## Screening crystals of space group P-6m2 that contain copper for a target Fermi velocity

Runs with r2SCAN in VASP are made on 9 crystals of space group P-6m2 that contain copper, one candidate at a time, to find one with a Fermi velocity of 3.487 ×10⁵ m/s to within 0.200 ×10⁵ m/s. The crystal structures had been relaxed beforehand with PBEsol.

Below, for each candidate, is its mean atomic mass, which is known beforehand.

```
candidate  mean atomic mass (u)
NiCu3                     62.33
Co3Cu                     60.09
MgCuO2                    29.96
Cu2AgSn                   88.42
CuPd2Sn                   98.77
CuRu3                     91.69
Co2NiCu                   60.03
Cu2AuSn                  110.69
CoCu2Ag                   73.47
```

For crystals of space group P-6m2 that contain copper, earlier data show a higher Fermi velocity mostly accompanying a higher mean atomic mass. That trend informs which candidate comes next. We begin with NiCu3. Its Fermi velocity is calculated as 5.853 ×10⁵ m/s. Too high. Moving to a lower mean atomic mass, we try MgCuO2 (29.96 u), which gives 3.006 ×10⁵ m/s. That is too low, so a crystal with a higher mean atomic mass is next: Co2NiCu, whose mean atomic mass is 60.03 u. It gives 3.452 ×10⁵ m/s. This crystal is the one sought, and the search ends.